At which pressure does the change in volume per atom of CdTe (wurtzite) reach -9.495 %, within 0.400 %? Calculations with r2SCAN in GPAW answer this. Calculations are available only at 1.5, 3, 4.5 and 6 GPa.

At 4.5 GPa, the first run gives -8.585 %. Too high, but a single run gives no direction. A second run at 3 GPa gives -6.158 %. Since the last step went the wrong way, 6 GPa, on the other side, comes next and gives -10.718 %. The search ends without a match. Settings 4.5 GPa and 6 GPa are neighbours whose results enclose -9.495 %, yet both miss the tolerance. The best available is 4.5 GPa (-8.585 %), and interpolating between the two gives about 5.1 GPa.